We want to know at what share of Ge replaced by Si the entropy at 298 K of SrGaGeH (P3m1) comes to 25.3 J/(K·mol of atoms), give or take 0.2 J/(K·mol of atoms). To find out, we run PBEsol in VASP. Runs can only be done at the following settings: 0, 33.3, 66.7 and 100 %.

At 66.7 %, our first calculation gives 26.4 J/(K·mol of atoms). That is too high. One run does not tell us which way to go, so we make a second run at 0 %, which gives 28.6 J/(K·mol of atoms). Wrong direction. The next setting, 100 %, lies on the other side and gives 25.3 J/(K·mol of atoms). That is close enough to 25.3 J/(K·mol of atoms), and the search ends after three runs.

The table below lists every run described above, in the order in which it was made.

```
share replaced (%)  entropy at 298 K (J/(K·mol of atoms))
66.7                                                 26.4
0                                                    28.6
100                                                  25.3
```